### Biaxial strain in the (0001) plane as a handle on the density of Ta2NbN3 (P-6)

We look for the biaxial strain in the (0001) plane at which Ta2NbN3 (P-6) has a density of 12.253 g/cm³, within 0.030 g/cm³, using PET-OMat-S in UPET. Only the settings -3.6, -2.4, -1.2 and 0 % are available for runs.

The search begins with a run at 0 %, which gives 11.809 g/cm³. Because stretching a crystal usually lowers its density, a value that is too low calls for -2.4 % next. This run gives 12.233 g/cm³. That is within the tolerance, which ends the search after two runs.